The search covers 14 crystals that contain zirconium and seeks a bulk modulus of 194 GPa, within 9 GPa. Each step is one SevenNet-0 calculation in SevenNet.

The mean nearest-neighbour distance of each candidate is known from earlier calculations and listed below.

```
candidate   structure  mean nearest-neighbour distance (Å)
ScZrC2           R-3m                               2.3529
Zr6Ga2Pt        P-62m                               2.8326
Zr10Al3As3      P-62m                               2.7909
Zr3HfS8          Amm2                               2.5837
Ca6ZrO8         Fm-3m                               2.2835
ZrHfGe2O8          Cm                               1.8565
ZrMoN2          P-3m1                               2.2184
ZrHfSi2        Pmc2_1                               2.5984
ErZrHf2          Pmm2                               3.1837
Ba3Zr2SnO9       Cmmm                               2.2783
Zr2V            P-6m2                               2.8601
ZrMoN2           Pmm2                               2.2279
ZrTaW2           P2/m                               2.7701
ZrHfB2         P4/mmm                               2.4367
```

The choice uses a trend from earlier results for crystals that contain zirconium: where the mean nearest-neighbour distance is larger, the bulk modulus is mostly lower. The first candidate is Zr6Ga2Pt. Its bulk modulus comes out as 101 GPa. Too low, so next a crystal with a smaller mean nearest-neighbour distance: ZrHfB2, at 2.4367 Å. It gives 157 GPa. A linear estimate puts the target at a mean nearest-neighbour distance of about 2.1751 Å. ZrMoN2 (P-3m1), at 2.2184 Å, is the nearest remaining candidate and gives 342 GPa. Drawing a straight line through the last two results gives a mean nearest-neighbour distance of about 2.3930 Å. The closest remaining crystal is ScZrC2, at 2.3529 Å, with 205 GPa. All four runs are done, and none gives the wanted crystal. By the search rule and the results, its mean nearest-neighbour distance should be between 2.3529 Å and 2.4367 Å, but no untried candidate falls there. The closest result was 205 GPa, for ScZrC2.